We seek the share of Cu replaced by Ag at which Mg3Cu5 (C222) has a density of 6.81 g/cm³, to within 0.07 g/cm³. The density is calculated with PET-OMAD-S using UPET. Consider only 0, 40, 60, 80 and 100 %, since runs at any other setting are not possible here.

At 80 %, the calculation yields 7.10 g/cm³. The result exceeds the target. With only one run the direction is unknown, so we calculate at 40 % as well and obtain 6.52 g/cm³. A linear estimate based on the last two runs gives about 60 %. At 60 %, the nearest available setting, the result is 6.82 g/cm³. This meets the target of 6.81 g/cm³ within the tolerance. The search ends after three runs.